## Matching a desired minimum direct gap across crystals that contain lead

Calculations with FLEUR at the LDA (VWN) level are applied to 13 crystals that contain lead, one at a time, to find a crystal whose minimum direct gap is 1.2 eV within 0.1 eV. All crystals were first relaxed at the r2SCAN level, and these structures were then used throughout.

The table below gives the mean atomic mass of each candidate, which is known beforehand.

| candidate | structure | mean atomic mass (u) |
|---|---|---|
| SrTi2PbO6 | P4/mmm | 49 |
| HfTi2Pb3O9 | P-3m1 | 69 |
| ZrSnPb2O6 | Fm-3m | 72 |
| CsPbF3 | cubic perovskite | 79 |
| CaTi2PbO6 | P4mm | 44 |
| CdPbTe2 | P3m1 | 144 |
| BaZr2PbO6 | I-42m | 62 |
| PbZrO3 | P4mm | 69 |
| Zn2Pb2SeS3 | P3m1 | 90 |
| Pb2TeS | R-3m | 144 |
| Pb5Se4S | Immm | 138 |
| HfAl2PbO6 | P4/mmm | 54 |
| HfSnPb2O6 | P4mm | 81 |

Earlier results for crystals that contain lead show that those with a higher mean atomic mass mostly have a smaller minimum direct gap, and this trend guided the choice of candidates. The first calculation, for HfAl2PbO6, returns 3.0 eV. The value lies above the target, which points to a candidate whose mean atomic mass is higher. For Pb5Se4S, with 138 u, the result is 0.3 eV. Since the target is undershot, the next candidate is Zn2Pb2SeS3, whose mean atomic mass is lower at 90 u, and it returns 1.2 eV. This crystal is therefore the one that was sought, and the search ended there.